At which biaxial strain in the (001) plane does the volume per atom of Ca3In (Fm-3m) reach 32.411 Å³, within 0.040 Å³? We answer this with MACE-MPA-0 calculations in MACE. Only the settings -2, -1, 0, +1 and +2 % are available for runs.

The search begins at 0 %, with a result of 31.905 Å³. The value so far is too low. Since stretching a crystal usually gives it more volume, the next run uses +1 %. It gives 32.148 Å³.

Fitting a straight line to the last two results puts the target near +2.1 %. The run at +2 %, the nearest setting, gives 32.430 Å³. The deviation from the target of 32.411 Å³ is within the tolerance, so no further runs are needed.